We calculate the band gap of 10 crystals that contain boron one by one with r2SCAN in VASP until one reaches 2.897 eV within 0.060 eV. A relaxation with rev-vdW-DF2 provides the crystal structures used here.

Each candidate comes with a known mean atomic mass, collected in the table below.

```
candidate,mean atomic mass (u)
Al2B2PN3 (Pmm2),18.57
AlB3P4 (Pmm2),22.91
B2SbN (P-6m2),39.35
ScBN2 (Cm),20.95
AlB2N3 (P6_3/mmc),15.10
AlBSbN (Pmm2),43.39
InB5P2N4 (Cm),23.90
InBN2 (Amm2),38.41
AlGaB2Sb4 (Pmm2),75.67
Ga2B2AsN3 (P-6m2),34.75
```

Earlier results establish a rule that holds for crystals that contain boron: as the mean atomic mass rises, the band gap mostly falls. This rule steers the search. For the first candidate, AlGaB2Sb4, the calculation yields 0.000 eV. Since the result is too low, the next candidate has a lower mean atomic mass. We choose ScBN2 (20.95 u) and obtain 1.477 eV. We continue with AlB2N3, whose mean atomic mass is lower at 15.10 u, because the last result is too low. This yields 2.880 eV. The value lies within the tolerance, so this is the crystal in question and no further candidates need checking.